**Finding the strain along [100] under uniaxial stress at which Sr6SnPbO2 (P4/mmm) reached a chosen mean nearest-neighbour distance**

For Sr6SnPbO2 (P4/mmm), we looked for the strain along [100] under uniaxial stress at which the mean nearest-neighbour distance was 2.720 Å, give or take 0.001 Å. We ran LDA in VASP at one setting after another. We restricted ourselves to -2, -1, 0, +1 and +2 %, because no calculations could be carried out at any other setting.

Our first run was at 0 %. It gave 2.729 Å. At this point the value was too high. We knew that stretching a crystal usually moves its atoms apart, so we chose -2 % as the next setting, on the side that this pointed to. It gave 2.709 Å. From the last two points, a straight line gave about -0.9 % for the target. The nearest available setting was -1 %. It gave 2.720 Å. This met the target of 2.720 Å within the tolerance, so we stopped.